Calculations with mBJ in VASP search 16 crystals of three elements for a band gap of 1.6 eV, within 0.2 eV. One candidate is calculated at a time. The calculations used structures relaxed beforehand with PBE. The table below gives the known mean atomic mass of every candidate.

```
candidate         mean atomic mass (u)
GaInSb2 (P-4m2)                 107.02
Si6SnC7 (I-4m2)                  26.52
TaNbN2 (Imm2)                    75.47
AlInO3 (R32)                     37.96
Ga2AsP (P2/m)                    61.34
ZnCd3Te4 (P-43m)                114.13
In2AsP (P-4m2)                   83.88
Al4BiAs3 (P-4m2)                 67.71
Ca3PbF8 (Cmmm)                   39.95
Sc3TaO7 (Cmmm)                   38.89
NaScF4 (R-3m)                    23.99
ZrTi3O8 (Cmmm)                   30.23
TiZnO3 (R-3)                     32.25
Si2N2O (Cmc2_1)                  20.04
ZnCdO2 (R3m)                     52.45
GaAlSb2 (P-4m2)                  85.06
```

In crystals of three elements, the mean atomic mass and the band gap mostly move in opposite directions, as earlier results show. Those with a higher mean atomic mass thus tend to have a smaller band gap. This guided the search. The first calculation, for Al4BiAs3, gives 1.1 eV. This is too low. A crystal with a lower mean atomic mass is next. This is Ga2AsP, with a mean atomic mass of 61.34 u. It gives 1.0 eV. Contrary to the rule of thumb, Ga2AsP gives a result further from the target. The mean atomic mass does not account for everything. The search continues. We are below the target. So we look for a lower mean atomic mass. ZnCdO2, at 52.45 u, gives 1.7 eV. This crystal is therefore the one sought.